### GaAs (zinc blende): strain along [110] under uniaxial stress required for a given maximum zone-centre phonon frequency without LO shift

Calculations with bond-order in LAMMPS 22 Jul 2025 were used to find at which strain along [110] under uniaxial stress the maximum zone-centre phonon frequency without LO shift of GaAs (zinc blende) came to 307.9 cm⁻¹, within 0.4 cm⁻¹. The runs were restricted to the following settings: -2.4, -1.2, 0, +1.2 and +2.4 %.

Starting at +2.4 %, the calculation returned 301.9 cm⁻¹. At the outermost setting, the first run had returned a value below the target. The search continued on the one remaining side with 0 %, which gave 305.5 cm⁻¹.

From the last two runs, a linear estimate placed the target at roughly -1.6 %. The nearest setting available was -1.2 %, which gave 308.0 cm⁻¹. This lay within the tolerance, and no further settings were tried.